We search among 10 crystals of space group Cmc2_1 for one with a band gap of 3.48 eV within 0.10 eV, computing one candidate at a time with PBEsol in VASP 6.6.1.

The table below lists the volume per atom of each candidate from earlier calculations.

| candidate | volume per atom (Å³) |
|---|---|
| Si2N2O | 12.0 |
| AlIn2N3 | 13.6 |
| ScAl2N3 | 11.5 |
| Ga2InAs3 | 24.4 |
| Y2AlN3 | 14.6 |
| Ga2InN3 | 12.6 |
| ScAl3N4 | 11.3 |
| GaAl3N4 | 10.7 |
| Ga3AlN4 | 11.1 |
| YAl3N4 | 12.0 |

Among crystals of space group Cmc2_1, a larger volume per atom has mostly gone together with a smaller band gap in earlier results, and the search makes use of this. For Ga3AlN4, the first candidate, we obtain a band gap of 2.42 eV. Too low. Next comes GaAl3N4, with a smaller volume per atom of 10.7 Å³. We obtain 3.51 eV. This crystal is the one the search looks for, and the search ends after two runs.